For TeO3 (R-3c) we set out to find the biaxial strain in the (0001) plane at which its minimum direct gap reaches 1.142 eV, within 0.006 eV, by calculation with LDA in PySCF. We took the crystal structures as relaxed earlier with PBEsol. Only the settings -4.5, -3, -1.5 and 0 % were available for runs, and no values between them have been computed.

We began at 0 % and obtained 1.157 eV. Since the first result was too high and had come from a setting at the edge of the range, every remaining candidate lay on a single side of it. The search moved to -1.5 %, and this run gave 1.155 eV.

Since the previous step moved the right way without reaching the target, the next run was placed further on, at -3 %, giving 1.124 eV. The search ended without a setting that meets the tolerance. The target of 1.142 eV lies between the results for the neighbouring settings -3 % and -1.5 %, but neither comes close enough, and the nearer of the two is -1.5 % with 1.155 eV. A straight line between the two results reaches the target at about -2.1 %.

For reference, every run mentioned above is collected in the following table in the order it was carried out.

| strain (%) | minimum direct gap (eV) |
|---|---|
| 0 | 1.157 |
| -1.5 | 1.155 |
| -3 | 1.124 |